Searching over the pressure for a chosen band gap of Na3Sb (P6_3/mmc)

At what pressure does Na3Sb (P6_3/mmc) get a band gap of 1.48 eV, within 0.04 eV? Calculations with HSE06@PBE in GPAW answer that. All calculations start from structures already relaxed with r2SCAN. The available runs are at 0, 2, 4, 6 and 8 GPa, and computing at any other setting was not possible.

A first run at 8 GPa yields 1.81 eV. With the first run at the end of the range already too high, the search could only move one way. Running 6 GPa gave 1.66 eV.

Linearly, the last two runs point to about 3.6 GPa. I used 4 GPa, the nearest setting, and got 1.48 eV. That is within tolerance of the target, so the search stops here.